I ask at which biaxial strain in the (001) plane the band gap of CaPbTe2 (P4/mmm) reaches 1.00 eV, within 0.01 eV, and answer it with PBE calculations in FLEUR. For this question I am restricted to runs at 0, +0.8, +1.6 and +2.4 %.

I start at +2.4 % and obtain 0.95 eV. I began at an extreme setting, and the value came out too low. That leaves the settings on a single side, and of these I take +0.8 % next. The result is 1.07 eV. From the last two runs, a straight line points to about +1.73 %. At +1.6 %, the nearest available setting, the result is 1.01 eV. This result lies close enough to 1.00 eV, and the search ends after three runs.